The target here is a density of 6.975 g/cm³ for ZnO (rock salt), accepted within 0.006 g/cm³. Runs at different values of the biaxial strain in the (001) plane are calculated with r2SCAN+D3(BJ)-ATM in the unnamed plane-wave code until one meets it. The set of settings for which runs can be carried out is fixed to -1, -0.5, 0, +0.5 and +1 %.

The first run, at -0.5 %, gives 7.031 g/cm³. The next setting follows from the fact that stretching a crystal usually lowers its density. Since the value so far is too high, the run is made at +0.5 %, and the result is 6.974 g/cm³. This result is within the tolerance, so the search ends here.